Finding the biaxial strain in the (0001) plane that gives YAlGaInO6 (R3) the volume per atom we want

Our goal here is a volume per atom of 11.132 Å³ for YAlGaInO6 (R3), within 0.010 Å³. We vary the biaxial strain in the (0001) plane and calculate each setting with PET-OMat-S in UPET. The runs are limited to -0.5, 0, +0.5 and +1 %, and nothing in between.

The first run, at 0 %, gives 11.088 Å³. Right now we are too low. Here the physics helps: stretching a crystal usually gives it more volume. That points us to +0.5 %, which gives 11.157 Å³. Between 0 % and +0.5 % there is no other setting, and the target of 11.132 Å³ lies between their results. Neither is within the tolerance, so we report the closer one, +0.5 %, with 11.157 Å³. Linear interpolation puts the target at about +0.32 %.